On the strain along [001] under uniaxial stress required for a prescribed volume per atom of Al4SbAs3 (P-43m)

This study seeks the strain along [001] under uniaxial stress that brings the volume per atom of Al4SbAs3 (P-43m) to 25.277 Å³, within 0.030 Å³, by means of PBE calculations with GPAW. The set of settings at which runs were possible comprises -3, -1.5, 0, +1.5 and +3 % and no others.

We begin at 0 %, which gives 25.126 Å³. The current value is too low. As stretching a crystal usually gives it more volume, the appropriate next setting is +3 %, for which the calculation returned 25.411 Å³. The straight line through the preceding two runs meets the target at roughly +1.6 %. At the nearest available setting, +1.5 %, the result is 25.266 Å³. This meets the target: at +1.5 %, the value is 25.266 Å³, after three runs in total.